# Finding a crystal of a chosen change in volume per atom among yttrium-doped crystals

Among 13 yttrium-doped crystals, one with a change in volume per atom of 1.438 %, within 0.200 %, is to be found. Candidates are calculated one at a time with r2SCAN in VASP. The candidates and their distance to the site's neighbours, taken from earlier calculations:

| candidate | crystal structure | defect | mean distance to neighbours (Å) |
|---|---|---|---|
| ZrO2 | P4_2/nmc | Y-doped, cell of 24 atoms | 2.279 |
| LaCeO2 | R-3m | Y-doped, cell of 28 atoms | 2.378 |
| NaScSe2O6 | Pnma | Y-doped, cell of 40 atoms | 2.242 |
| LaSn3 | Cu3Au type | Y-doped, cell of 32 atoms | 3.336 |
| LaNbO4 | C2/c | Y-doped, cell of 24 atoms | 2.398 |
| Au | fcc | Y-doped, cell of 27 atoms | 2.950 |
| SrC2 | I4/mmm | Y-doped, cell of 24 atoms | 2.750 |
| ZrHf2SnO8 | Pmmm | Y-doped, cell of 24 atoms | 2.220 |
| SrF2 | fluorite | Y-doped, cell of 24 atoms | 2.305 |
| LaB3O6 | C2/c | Y-doped, cell of 40 atoms | 2.542 |
| TiPtGe | half-Heusler | Y-doped, cell of 24 atoms | 2.721 |
| Al2SiO5 | Pnma | Y-doped, cell of 32 atoms | 2.181 |
| LaTiNO2 | I2_12_12_1 | Y-doped, cell of 30 atoms | 2.369 |

The choice was guided by earlier results for yttrium-doped crystals: where the distance to the site's neighbours is larger, the change in volume per atom is mostly smaller.

The first candidate is Y-doped LaNbO4, with a change in volume per atom of -3.014 %. The result is too low, so a crystal with a smaller distance to the site's neighbours is taken next: Y-doped ZrHf2SnO8, with 2.220 Å. It gives 3.002 %. A linear estimate from the last two results places the target near a distance to the site's neighbours of 2.266 Å. The closest remaining candidate, Y-doped ZrO2 at 2.279 Å, gives 2.031 %. Too high. Next comes Y-doped LaTiNO2, whose distance to the site's neighbours is larger (2.369 Å). Result: -0.894 %. The last two results, joined by a straight line, point to a distance to the site's neighbours of about 2.297 Å. Nearest among those left is Y-doped SrF2 (2.305 Å), which gives -0.488 %. Result of the search: no match. The distance to the site's neighbours of the wanted crystal is bounded by the results so far and by the search rule to the range from 2.279 Å to 2.305 Å. The untried candidates include no crystal in this range. The closest value, 2.031 %, was obtained for Y-doped ZrO2.